The target is a work function of 4.526 eV, within 0.040 eV. There are 9 films that contain titanium to choose from. Candidates are calculated one by one, using PBEsol in VASP 6.6.1. Each candidate's mean nearest-neighbour distance comes from an earlier calculation. The table gathers these values.

| candidate | crystal structure | film | mean nearest-neighbour distance (Å) |
|---|---|---|---|
| TiNb(110) | I4_1/amd | 6.8 Å | 2.695 |
| TiZnPd2(110) | P4/mmm | 6.8 Å | 2.614 |
| TiZn(110) | CsCl type | 8.8 Å | 2.692 |
| TiNbGe4(110) | F222 | 6.5 Å | 2.524 |
| TiSi2(100) | Fddd | 4.8 Å | 2.449 |
| HfTiN(100) | Pmn2_1 | 4.7 Å | 2.010 |
| TiGaN2(001) | – | 8 Å, Ti at the surface | 2.105 |
| TiSiGe(100) | C2/m | 13.7 Å | 2.533 |
| ZrTi2N3(10-10) | P-3m1 | 8.0 Å | 2.018 |

Earlier results cover films that contain titanium. In them, the work function is mostly larger where the mean nearest-neighbour distance is larger. This helps decide which candidate to try. The search begins with TiNbGe4(110). The work function is 4.444 eV. Too low. The next candidate needs a larger mean nearest-neighbour distance. That is TiSiGe(100), at 2.533 Å. Its result is 4.264 eV. This step went the wrong way. TiSiGe(100) was chosen for its mean nearest-neighbour distance, but the result moved away. The mean nearest-neighbour distance alone does not decide. The search continues. Since that falls short, I pick TiZn(110), with the larger mean nearest-neighbour distance of 2.692 Å. Its result is 4.668 eV. A straight line through the last two results puts the target at a mean nearest-neighbour distance of about 2.636 Å. Among the crystals left, TiZnPd2(110) comes nearest, at 2.614 Å. It gives 4.536 eV. The value lies within the tolerance. The crystal we wanted has been found.